We want the pressure at which the mean nearest-neighbour distance of NbAl3 (I4/mmm) reaches 2.69 Å, within 0.01 Å, and we find it with PET-MAD-S 1.6 calculations in UPET 0.3.1. Here the calculations cover 0, 5, 10 and 15 GPa and no other settings.

We begin with 10 GPa, which gives 2.65 Å. Right now we are too low. Here the physics helps: pressure usually brings the atoms closer together. That points us to 5 GPa, which gives 2.68 Å. We now hit 2.69 Å within the tolerance, which finishes the search after two runs.